## Adjusting the strain along [111] under uniaxial stress to set the maximum zone-centre phonon frequency without LO shift of CoSi2 (fluorite)

At which strain along [111] under uniaxial stress does the maximum zone-centre phonon frequency without LO shift of CoSi2 (fluorite) reach 305.45 cm⁻¹, within 1.00 cm⁻¹? Calculations with PET-MAD-S 1.6 in UPET 0.3.1 answer this. Only a discrete set of settings can be examined here, namely -3, -2, -1 and 0 %.

Starting at −3 %, we find 332.81 cm⁻¹. The first run used a setting at one end of the available range, and its value came out too high. Only the settings on one side of it therefore remain, and the next is −1 %, which gives 314.45 cm⁻¹.

A straight line through the last two points meets the target at about 0.0 %. The nearest available setting, 0 %, yields 304.86 cm⁻¹. This lies within the tolerance of the target, so the search ends after three runs.

The following table summarizes the runs just described, listed in the order in which they were made.

```
strain (%)  max. phonon at Γ, no LO shift (cm⁻¹)
−3                                        332.81
−1                                        314.45
0                                         304.86
```